**Finding the strain along [1-100] under uniaxial stress at which GaIn3Te2Se2 (P3m1) has a given mean nearest-neighbour distance**

The task is to find the strain along [1-100] under uniaxial stress at which GaIn3Te2Se2 (P3m1) has a mean nearest-neighbour distance of 2.6784 Å. A deviation of 0.0006 Å is allowed. Each run is a calculation with r2SCAN+D3(BJ), done in VASP. A calculation is possible at -2, -1, 0, +1 and +2 %, but at no other setting.

At 0 %, the first calculation gives 2.6767 Å. We have a value that is too low. It is known that stretching a crystal usually moves its atoms apart. This points to +2 % as the next setting. That run gives 2.6800 Å. A straight line through the last two runs reaches the target at about +1.0 %. The nearest setting available is +1 %. It gives 2.6782 Å. This value is close enough to the target of 2.6784 Å. The search stops here.

We now collect the runs in one table. They appear in the order in which they were made.

```
strain (%)  mean nearest-neighbour distance (Å)
0                                        2.6767
2                                        2.6800
1                                        2.6782
```